**Matching a target bulk modulus among crystals that contain cadmium**

The question is which of the 10 crystals that contain cadmium reaches a bulk modulus of 124 GPa within 5 GPa. Each candidate gets its own calculation with MACE-MPA-0+D3(BJ) in MACE 0.3.16.

For each candidate, the mean nearest-neighbour distance is already known from earlier calculations. The values follow.

| candidate | structure | mean nearest-neighbour distance (Å) |
|---|---|---|
| In2CdO4 | spinel | 2.2038 |
| Be3Cd3Se5S | P3m1 | 2.3224 |
| CdPbI4 | P2/m | 3.0604 |
| ZnCd3Te2Se2 | Cmm2 | 2.6030 |
| Mg2ZnCdCl8 | P-1 | 2.5048 |
| MgZnCd2Se4 | Pc | 2.5384 |
| ZnBe6CdO8 | Imm2 | 1.6646 |
| ZnCd3Cl8 | C2/m | 2.5791 |
| AlCd2AgTe4 | I-42m | 2.7005 |
| Mg2ZnCdO4 | R3m | 2.1548 |

Among crystals that contain cadmium, those with a larger mean nearest-neighbour distance mostly have a lower bulk modulus. Earlier results show this. The search uses it.

First comes MgZnCd2Se4, with a bulk modulus of 49 GPa. Since this falls short of the target, the search moves to a smaller mean nearest-neighbour distance. Mg2ZnCdO4 has 2.1548 Å and gives 161 GPa. A straight line through the last two results reaches the target at a mean nearest-neighbour distance near 2.2815 Å. The closest candidate still left is Be3Cd3Se5S (2.3224 Å), which gives 64 GPa. By a straight line through the last two results, the target lies near a mean nearest-neighbour distance of 2.2187 Å. In2CdO4 comes closest among the rest (2.2038 Å) and gives 133 GPa. The expected range for the mean nearest-neighbour distance is 2.2038 Å to 2.3224 Å. It follows from the results so far and the rule that guided the search. No untried candidate lies inside it. The closest result was In2CdO4's, at 133 GPa. The search ends here.